The question was at which biaxial strain in the (11-20) plane the volume per atom of Hf3Ru3As2P (P-6) came to 16.01 Å³, within 0.05 Å³. This was answered by PBEsol calculations in GPAW 26.7.0. The runs were limited to -3, -1.5, 0, +1.5 and +3 %. No other settings were possible.

Started at 0 %. Result: 15.49 Å³. Since the value was too low and stretching a crystal usually gives it more volume, the setting was moved to +3 %. That run gave 16.04 Å³. That met the target within the tolerance. The search was closed after two runs. An interpolation between the runs put the exact value of 16.01 Å³ at about +2.84 %.